Effect of uniaxial strain along z on the volume per atom of SiC (zinc blende)

The target is a volume per atom of 10.40 Å³ for SiC (zinc blende), within 0.02 Å³. To find the uniaxial strain along z that gives it, runs with PBE in the unnamed code were made. Calculations can only be run at -2.5, -2, -1.5, -1, 0, +0.5, +1, +1.5, +2, +2.5 and +3 %.

Starting at 0 %, the calculation yields 10.50 Å³. It is known that stretching a crystal usually gives it more volume. As the current value is too high, the next setting is −1.5 %, and it gives 10.34 Å³.

A straight line through the last two runs reaches the target at about −0.94 %. The nearest available setting is −1 %, which gives 10.40 Å³. With this, the search is complete after three runs.